**Screening crystals of space group C2/c for a given minimum direct gap**

This section describes how I searched 10 crystals of space group C2/c for a minimum direct gap of 2.70 eV (within 0.07 eV), computing the minimum direct gap for each candidate in turn with PBEsol in VASP 6.6.1. Each candidate's mean nearest-neighbour distance was already available from earlier calculations. I list them here.

\begin{tabular}{lr}
\hline
candidate & mean nearest-neighbour distance (Å) \\
\hline
SbO2 & 2.01 \\
LiInSi2O6 & 1.71 \\
LiTaGeO5 & 1.83 \\
MgC2 & 1.60 \\
RbSbO2 & 2.19 \\
KAlSe2 & 2.63 \\
SrSe2C2N2 & 1.57 \\
Nb2O5 & 1.86 \\
PdP2 & 2.25 \\
Sr2TeO5 & 2.07 \\
\hline
\end{tabular}

Earlier results for crystals of space group C2/c show that those with a larger mean nearest-neighbour distance mostly have a smaller minimum direct gap. I used this to guide the choice of the next candidate.

For the first candidate, SbO2, the calculation gives 2.28 eV. Since the result falls short of the target, the next candidate has a smaller mean nearest-neighbour distance. I took Nb2O5 (1.86 Å) and obtained 2.72 eV. This crystal is therefore the one I was looking for.